The question here is which share of Se replaced by S gives CdSe (zinc blende) a volume per atom of 26.92 Å³, within 0.10 Å³. I calculated it with Stillinger-Weber in LAMMPS 22 Jul 2025. I have 0, 25, 50, 75 and 100 % to choose from when setting up runs, and nothing in between.

I began with 100 % and got 24.83 Å³. Since the starting setting was already an extreme one and the result was too low, I could only move in one direction. The next run, with 75 %, gives 25.53 Å³. From a linear estimate over the last two runs, the target should be near 25 %. The nearest setting I can use is 25 %: 26.95 Å³. The target of 26.92 Å³ is met within the tolerance, and the search stops.

The table below lists every run from this page in the order they were done.

```json
[
  {"share replaced (%)": 100, "volume per atom (Å³)": 24.83},
  {"share replaced (%)": 75, "volume per atom (Å³)": 25.53},
  {"share replaced (%)": 25, "volume per atom (Å³)": 26.95}
]
```